**Which of the crystals that contain phosphorus meets a target volume per atom?**

The aim is to identify, from 9 crystals that contain phosphorus, a crystal whose volume per atom equals 22.265 Å³ with a tolerance of 0.500 Å³. Candidates are calculated one after another with LDA in CP2K. The mean atomic mass, already known for every candidate, is listed below.

<table>
<tr><th>candidate</th><th>mean atomic mass (u)</th></tr>
<tr><td>Sc2AsP (P4/mmm)</td><td>49.0</td></tr>
<tr><td>B2PN (P4/mmm)</td><td>16.7</td></tr>
<tr><td>ScInPI (P4mm)</td><td>79.4</td></tr>
<tr><td>Ga3Sb2P5 (R3m)</td><td>60.8</td></tr>
<tr><td>Sn2P2O7 (P2_1/c)</td><td>37.4</td></tr>
<tr><td>Ga2PN (R3m)</td><td>46.1</td></tr>
<tr><td>In4As3P (Amm2)</td><td>89.4</td></tr>
<tr><td>Ga3SbP2 (P3m1)</td><td>65.5</td></tr>
<tr><td>AlBP2 (P3m1)</td><td>24.9</td></tr>
</table>

Previous results for crystals that contain phosphorus reveal a positive correlation: those with a higher mean atomic mass mostly exhibit a larger volume per atom. This informs the order of evaluation. For the first candidate, Ga2PN, the calculated volume per atom is 15.289 Å³. Since the result lies below the target, the next candidate should have a higher mean atomic mass. The choice is Ga3SbP2 (65.5 u), giving 22.277 Å³. As this matches the target within the tolerance, the crystal sought has been found and the search terminates.